### Locating the biaxial strain in the (10-10) plane at which SrCd2Sb2 (P-3m1) attains a given volume per atom

The task is to find the biaxial strain in the (10-10) plane that brings the volume per atom of SrCd2Sb2 (P-3m1) to 31.936 Å³ within 0.060 Å³. To this end, calculations were performed with PET-OMat-S in UPET 0.3.1. It should be noted that results can be obtained only at 0, +0.75, +1.5 and +2.25 %.

The initial run was made at 0 % and produced 31.514 Å³. It is established that stretching a crystal usually gives it more volume. Given that the value so far is too low, the next setting to examine is +1.5 %, and its result is 32.124 Å³.

A linear estimate from the last two results places the target at about +1.04 %. The run was made at +0.75 %, the closest setting available, and yielded 31.817 Å³. The search ends without a setting that satisfies the tolerance. The target of 31.936 Å³ falls between the results for the adjacent settings +0.75 % and +1.5 %, and both remain outside the tolerance. Of these, +0.75 % comes closest, giving 31.817 Å³. A straight line between the two results would reach the target at about +1.04 %.